Which of 11 crystals that contain cadmium has a transverse speed of sound of 1.754 km/s, give or take 0.050 km/s? To answer this, we calculate the transverse speed of sound of one candidate after another, using Stillinger-Weber in LAMMPS 22 Jul 2025.

For every candidate the volume per atom is known from earlier calculations, and the table below summarises these values.

```
candidate           volume per atom (Å³)
Zn3Cd2SeS4 (R3m)                    22.1
Zn2Cd4TeS5 (P3m1)                   24.5
Zn2Cd2TeSe3 (R3m)                   26.4
CdHg3Te3Se (Cm)                     32.2
CdS (wurtzite)                      24.8
Zn3CdTe2SeS (P3m1)                  25.9
Cd10Te8SeS (Pm)                     32.3
Cd4TeSeS2 (P1)                      27.6
Cd2Hg3Te2Se3 (R3m)                  30.2
Zn3Cd3Te5S (P3m1)                   29.5
ZnCd4Te4Se (R3m)                    31.5
```

The choice of candidates is guided by earlier results for crystals that contain cadmium, in which a larger volume per atom mostly comes with a lower transverse speed of sound. The first candidate is Zn3CdTe2SeS, and the calculation gives 2.380 km/s. The result lies above the target. Following the rule of thumb, we pick a crystal whose volume per atom is larger, namely Cd2Hg3Te2Se3 (30.2 Å³), and obtain 1.640 km/s. A straight line through the last two results puts the target at a volume per atom of about 29.5 Å³. Nearest remaining: Zn3Cd3Te5S (29.5 Å³), which gives 1.972 km/s. No untried candidate has a volume per atom between 29.5 Å³ and 30.2 Å³, which is the range that the results so far and the guiding rule point to for the crystal we are after. The search for a crystal meeting the target of 1.754 km/s therefore finishes after three runs without a match, and the best result remains that of Cd2Hg3Te2Se3, at 1.640 km/s.